The task: find the biaxial strain in the (0001) plane at which Zn5TeSeS3 (R3m) has a volume per atom of 21.92 Å³, to within 0.04 Å³. We compute with Stillinger-Weber in LAMMPS. The set of possible settings consists of -3.6, -2.4, -1.2 and 0 % and nothing in between.

The first run, at 0 %, gives 22.43 Å³. The current result is too high. We use the fact that stretching a crystal usually gives it more volume and choose -1.2 % as the next setting. This run gives 22.16 Å³.

The linear estimate from the last two runs points to about -2.3 %. We run at -2.4 %, the closest available setting, and obtain 21.90 Å³. This matches the target 21.92 Å³ within the tolerance, so no further run is needed. The search uses three runs.